The task is to find the biaxial strain in the (0001) plane that gives AlInBi2 (R3m) a volume per atom of 35.28 Å³ within 0.05 Å³. Each run is a PBEsol calculation in VASP 6.6.1. Calculations can only be done at -0.8, 0, +0.8 and +1.6 %.

The first run is at 0 % and gives 34.89 Å³. So far the value is too low. The next setting follows from the fact that stretching a crystal usually gives it more volume, which points to +0.8 %. Its result is 35.25 Å³. That result is within the tolerance of the target, which ends the search.